# Biaxial strain in the (001) plane needed for a target in-plane stress in Li2TaNbO6 (C2)

The question is which biaxial strain in the (001) plane brings the in-plane stress of Li2TaNbO6 (C2) to 1.53 GPa, within 0.40 GPa. It is answered with PBE in SIESTA. Values are available at -1.5, -0.75, +0.75 and +1.5 %. Other settings have no entries.

At -0.75 %, the first run gives -1.87 GPa.

The last value was too low. It is known that more stretching needs more tensile stress. The next run therefore uses +0.75 %, and the result is 1.80 GPa. This is within the tolerance. The search ends here.